At which pressure does the Drude plasma energy of In (I4/mmm) reach 10.5 eV, within 0.1 eV? PBE calculations in Quantum ESPRESSO 7.5 answer this. The entries for this crystal cover 0, 2, 4 and 8 GPa and no other settings.

At 8 GPa, the starting point, the result is 11.3 eV. A value above the target at the end of the range leaves only one direction open. The run with 4 GPa comes next and gives 10.9 eV. The last two results, joined by a straight line, point to about 0.0 GPa. At 0 GPa, the nearest setting, the result is 10.1 eV. Drawing a straight line through the last two runs puts the target near 2.0 GPa. The closest available setting is 2 GPa, which gives 10.5 eV. With this run the target of 10.5 eV is reached within the tolerance, after four runs in all.